Here we search for the pressure that gives AlGaCO (R3m) a minimum optical phonon frequency of 127.42 cm⁻¹, within 0.40 cm⁻¹, using MACE-MPA-0 in MACE. Only the settings 0, 5, 10 and 20 GPa are available for runs.

A first run at 5 GPa gives 130.35 cm⁻¹. The value is too high. With only one run we cannot yet tell which direction lowers it, so a second run follows at 20 GPa: 124.88 cm⁻¹.

Draw a straight line through the last two results: it hits the target near 13.0 GPa. The nearest setting we can use is 10 GPa, and it gives 127.48 cm⁻¹. That is close enough to the target of 127.42 cm⁻¹, and we are done after three runs.